## Finding the pressure that gives AlCuAg (P3m1) a target volume per atom

At which pressure does the volume per atom of AlCuAg (P3m1) reach 13.893 Å³, within 0.040 Å³? I answer this with PBEsol calculations in the unnamed code. Runs were possible only at 0, 3, 6 and 9 GPa, so the answer is limited to these settings.

The run at 0 GPa comes first and gives 14.537 Å³. Because pressure lowers the volume per atom and the current value is too high, the next setting to try is 3 GPa. It gives 14.202 Å³.

A linear estimate from the last two runs puts the target near 5.8 GPa, so I run at 6 GPa, the closest available setting. It gives 13.904 Å³. This falls within the tolerance, so I ended the search.